The density of ZrZnNi4 (F-43m) is to be brought to 8.63 g/cm³, with a tolerance of 0.01 g/cm³, by varying the biaxial strain in the (110) plane. All values are obtained from PBEsol calculations in VASP 6.6.1. The settings at which a calculation may be performed are restricted to -0.8, 0, +0.8 and +1.6 %.

The first run, at +1.6 %, gives 8.55 g/cm³.

It is known that stretching a crystal usually lowers its density. With the current value too low, the setting is therefore moved to 0 %, and 8.71 g/cm³ is obtained.

The linear estimate from the last two runs is about +0.80 %. Since +0.8 % is the nearest available setting, it is chosen, and it gives 8.63 g/cm³.

The target of 8.63 g/cm³ is thus met within the tolerance, and the search is complete after three runs.

In the table that follows, the runs are reproduced in the sequence in which they were carried out.

| strain (%) | density (g/cm³) |
|---|---|
| 1.6 | 8.55 |
| 0 | 8.71 |
| 0.8 | 8.63 |